To identify the pressure giving a minimum direct gap of 0.857 eV (tolerance 0.040 eV) for TaSbO5 (Cmmm), we performed PBE calculations in GPAW at several settings. Runs are available at 0, 5, 10 and 20 GPa and at no other settings.

Starting at 0 GPa, we obtain 0.195 eV. An undershoot at the very first run, which used the outermost setting, leaves a single direction open. Moving one step in that direction, to 10 GPa, gives 0.854 eV. This meets the target within the tolerance, and the search is therefore complete.